### Selection among crystals with the rock-salt structure that contain arsenic by shear modulus

Candidates: 9 crystals with the rock-salt structure that contain arsenic. The shear modulus of each is calculated in turn with MACE-MPA-0 in MACE until one reaches 56.52 GPa within 1.00 GPa. For each candidate, formation energy is already available from earlier calculations:

\begin{tabular}{lr}
\hline
candidate & formation energy (eV/atom) \\
\hline
GaAs & -0.06 \\
AsTe & 0.07 \\
LaAs & -1.57 \\
TiAs & -0.86 \\
AlAs & -0.22 \\
AsS & 0.22 \\
YAs & -1.56 \\
InAs & -0.05 \\
AsSe & 0.11 \\
\hline
\end{tabular}

For crystals with the rock-salt structure that contain arsenic, earlier results show that those with a higher formation energy mostly have a lower shear modulus. The next candidate is chosen on this basis.

Candidate 1: GaAs. Result: 35.42 GPa. The last value is too low. Moving to a lower formation energy, the next candidate is TiAs, with -0.86 eV/atom. It gives 71.67 GPa. The result is above the target, so the next candidate has a higher formation energy: AlAs, at -0.22 eV/atom. It gives 38.17 GPa. Search closed without a match. The results so far and the search rule place the wanted crystal at a formation energy between -0.86 eV/atom and -0.22 eV/atom. None of the untried candidates falls in that interval. Closest result: TiAs, at 71.67 GPa.